Which strain along [010] under uniaxial stress gives Ni3PdRu4Si4 (Pm) the wanted transverse strain

We look for the strain along [010] under uniaxial stress that brings the transverse strain of Ni3PdRu4Si4 (Pm) to 0.397 % (tolerance 0.040 %), calculating with PET-OMat-S in UPET. The calculations can be run at -1, -0.5, +0.5 and +1 % and at no other settings.

Starting at -0.5 %, the result is 0.191 %.

The value so far is too low. Since a crystal that is stretched in one direction usually shrinks across it, the next setting is -1 %, which gives 0.384 %.

This is within the tolerance, so the search ends.